### Biaxial strain in its plane as a control on the maximum zone-centre phonon frequency without LO shift of HfSeS (single layer)

Calculations with PBEsol in Quantum ESPRESSO 7.5 serve to locate the biaxial strain in its plane at which HfSeS (single layer) reaches a maximum zone-centre phonon frequency without LO shift of 303 cm⁻¹, within 1 cm⁻¹. The available settings were limited to 0, +0.8, +1.6 and +2.4 %.

The first run, at 0 %, gives 309 cm⁻¹.

With the first setting already at the limit of the range and its result too high, every remaining candidate lies on one side. Next in line is +0.8 %, with a result of 303 cm⁻¹.

Here the target of 303 cm⁻¹ is met within the tolerance, after two runs in total.